### Crystals that contain scandium screened by formation energy

Which of 11 crystals that contain scandium has a formation energy of −0.471 eV/atom, within 0.100 eV/atom? The formation energy is calculated with PW91 in GPAW, one candidate at a time. The table below gives the mean nearest-neighbour distance of every candidate, taken from earlier calculations.

```
candidate           mean nearest-neighbour distance (Å)
KScHfSnO6 (Pm)                                     2.08
Sc2CdO4 (spinel)                                   2.14
Y2ScAlO6 (P4/mmm)                                  2.04
ScTaGe2O6 (Fm-3m)                                  2.16
KScHf2O6 (Pmm2)                                    2.08
Na2ScTe2F (Cmmm)                                   2.61
ScAlN2 (P4/mmm)                                    2.16
ScAlO3 (R3c)                                       1.93
ScAl3 (Cu3Au type)                                 2.90
ScGaAsP (P3m1)                                     2.47
ScAgSe2 (P4/mmm)                                   2.76
```

In crystals that contain scandium, as earlier results show, the formation energy mostly rises with the mean nearest-neighbour distance: a larger mean nearest-neighbour distance goes with a higher formation energy. This guides the search.

The first candidate is ScGaAsP. Its formation energy comes out as −0.642 eV/atom. The result is below the target. A crystal with a larger mean nearest-neighbour distance is next, Na2ScTe2F at 2.61 Å, and it gives −1.553 eV/atom. The value for Na2ScTe2F moved the wrong way. The rule of thumb based on the mean nearest-neighbour distance is only a guide, and the search continues. Since the value is too low, ScAl3 is chosen next for its larger mean nearest-neighbour distance, 2.90 Å. It gives −0.469 eV/atom. This is the crystal the search was aiming for.